## A crystal with a wanted band gap among crystals of space group P3m1 that contain phosphorus

Among 12 crystals of space group P3m1 that contain phosphorus, we search for one with a band gap of 1.99 eV within 0.08 eV, calculating each candidate separately with HSE06+D3(BJ) in VASP 6.6.1. Structural relaxation was not part of these runs: it had been done before with PBEsol. The table gives the known mean atomic mass of the candidates.

```
candidate   mean atomic mass (u)
GaInP2                        62
K10Au2As3P                    65
Al3As2P                       44
Al2GaAsP2                     43
Ga2AsP                        61
GaSb2AsP2                     75
Al2AsP                        40
Al2Ga3InP6                    47
Al3AsP2                       36
In5BP2N4                      59
GaIn3P4                       67
Ga3AsP2                       58
```

Here we rely on earlier results for crystals of space group P3m1 that contain phosphorus, in which a higher mean atomic mass mostly goes together with a smaller band gap.

Starting with Al2AsP, the calculation gives a band gap of 2.41 eV. To bring the result down, the search picks a crystal with a higher mean atomic mass: Al2Ga3InP6 (47 u). It gives 1.80 eV. By a straight line through the two latest results, the target lies near a mean atomic mass of 45 u. Trying Al3As2P (44 u) gives 2.07 eV. This is the crystal we were looking for, so the search ends.